### Search among crystals that contain nitrogen for a given band gap

Which of the 10 crystals that contain nitrogen reaches a band gap of 0.618 eV, within 0.080 eV? To answer this, LDA calculations in GPAW are run for one candidate at a time. Relaxation of the crystal structures had been done beforehand with PBEsol. The table below lists the mean atomic mass, already known, for each candidate.

```
candidate	structure	mean atomic mass (u)
Sc2GaN3	P-3m1	33.61
InBSbN	R3m	65.35
AlGa2N3	Cm	34.74
InAlN2	I-42d	42.45
Hf3Ti2CrN6	Pm	63.94
AlWN2	R-3m	59.71
YMo4N5	P4/mmm	54.27
CsRbW4N12	F-43m	62.32
YSc3In2N6	Pmmm	44.79
ScAlN2	P-4m2	24.99
```

Guiding the choice is a trend seen in earlier results for crystals that contain nitrogen, where a higher mean atomic mass mostly goes with a smaller band gap.

For AlWN2, the first candidate, the band gap comes out as 0.000 eV.

With the result too low, YMo4N5 is chosen for its lower mean atomic mass of 54.27 u. It yields 0.000 eV.

The value lies below the target, so the search turns to a lower mean atomic mass and takes YSc3In2N6, at 44.79 u. This gives 0.607 eV.

After three runs, YSc3In2N6 reaches 0.607 eV and so meets the target of 0.618 eV.